The question is which of 9 crystals of space group I-43d reaches a Young's modulus of 42.32 GPa, within 5.00 GPa. Each candidate is calculated in turn, with PET-OMat-S in UPET 0.3.1.

For each candidate, earlier calculations provide the mean nearest-neighbour distance. These values are listed below.

```
candidate  mean nearest-neighbour distance (Å)
Sr4Pb3                                   3.448
Hf3As4                                   2.762
Sn3N4                                    2.076
Hf3P4                                    2.664
Sr4As3                                   3.146
Si3Sb4                                   2.645
Si3N4                                    1.755
Sr4P3                                    3.065
Sr4Sn3                                   3.405
```

Guide for the search: in earlier results for crystals of space group I-43d, the Young's modulus is mostly lower where the mean nearest-neighbour distance is larger. Run 1 is for Sr4Sn3. It gives 33.41 GPa. Below the target. Next candidate: Sr4As3, with a smaller mean nearest-neighbour distance of 3.146 Å. Result: 43.62 GPa. It meets the target of 42.32 GPa within the tolerance. The search stops after two runs.